We have 16 chlorine-doped crystals and want one with a substitution energy of 15.567 eV, within 0.400 eV. The substitution energy is calculated for one candidate at a time, with r2SCAN using VASP.

We begin with what is already known. Earlier calculations provide the distance to the site's neighbours for every candidate, and these values are collected here.

```
candidate  crystal structure                             defect  mean distance to neighbours (Å)
C                    diamond         Cl-doped, cell of 54 atoms                             1.89
Ga7Te10                  R32         Cl-doped, cell of 34 atoms                             2.86
KB6                    Pm-3m         Cl-doped, cell of 28 atoms                             2.30
KLaTi2O6              P4/mmm         Cl-doped, cell of 40 atoms                             2.31
GeSn3O8                 Immm         Cl-doped, cell of 24 atoms                             2.40
Zn2TeSe                P-4m2         Cl-doped, cell of 32 atoms                             2.66
PdTe               NiAs type         Cl-doped, cell of 32 atoms                             2.90
HfWN2                  P-6m2         Cl-doped, cell of 36 atoms                             2.37
Sr3AlO                 Pm-3m         Cl-doped, cell of 40 atoms                             2.85
Al2O3                   R-3c         Cl-doped, cell of 40 atoms                             2.22
SiC                   P6_3mc         Cl-doped, cell of 32 atoms                             2.38
Ca3CdO4                 Cmmm         Cl-doped, cell of 32 atoms                             2.64
VTl3Se4                I-43m         Cl-doped, cell of 32 atoms                             2.26
Sb4Te3Se3                  –  Cl-doped, sheet, cell of 20 atoms                             3.15
YS                 rock salt         Cl-doped, cell of 32 atoms                             2.90
PbSe               rock salt         Cl-doped, cell of 32 atoms                             3.18
```

Earlier results for chlorine-doped crystals show that those with a larger distance to the site's neighbours mostly have a lower substitution energy, and this guides the choice of candidates. First we calculate Cl-doped Ga7Te10 and obtain -0.052 eV. Below the target: a smaller distance to the site's neighbours is needed, and Cl-doped C, at 1.89 Å, gives 15.580 eV. Since the result lies within the tolerance of the target, this is the crystal we were searching for.